The target is a density of 7.760 g/cm³ for CrMoN2 (P6_3/mmc), with a tolerance of 0.020 g/cm³. The biaxial strain in the (0001) plane is varied, and each setting is calculated with optB88-vdW in VASP. Only the values 0, +1.2, +2.4 and +3.6 % can be sampled in the calculations.

The first run, at 0 %, gives 8.018 g/cm³.

The last value was too high. It is known that stretching a crystal usually lowers its density. This points to +2.4 % as the next setting. The run gave 7.746 g/cm³.

The result is within the tolerance, so the search stops. In total we made two runs.

By interpolation, the value would be exactly 7.760 g/cm³ at about +2.28 %.